### Locating a target formation energy among crystals that contain titanium

A formation energy of -1.249 eV/atom, within 0.100 eV/atom, is sought among 10 crystals that contain titanium, calculating the candidates one by one with PBEsol in VASP 6.6.1.

Already known for each candidate is the mean atomic mass, listed as follows.

| candidate | structure | mean atomic mass (u) |
|---|---|---|
| TiRuWMoO8 | Pm | 46 |
| SrTi2SnS6 | P4/mmm | 49 |
| HfTiV2N4 | Pmm2 | 48 |
| TiAl6W | C2/m | 49 |
| Ti3CoS6 | R-3 | 39 |
| Lu2TiAlO6 | Fm-3m | 52 |
| Sr2ZrTiO6 | Pmm2 | 41 |
| TiTaC2 | P4/mmm | 63 |
| HfTiCu2Ge2 | Cmcm | 83 |
| TiSi2SnO8 | P-4m2 | 29 |

In crystals that contain titanium, as earlier results show, the formation energy mostly rises with the mean atomic mass, being higher where the mean atomic mass is higher, and the choice follows this.

First, HfTiCu2Ge2 is calculated, giving -0.528 eV/atom.

Since the result lies above the target, the next candidate should have a lower mean atomic mass. The choice is TiTaC2 (63 u), giving -0.855 eV/atom.

A straight line through the last two results puts the target at a mean atomic mass of about 39 u. Of the crystals left, Ti3CoS6 comes nearest, at 39 u, and gives -1.314 eV/atom.

With this value inside the tolerance, the search is complete after three runs.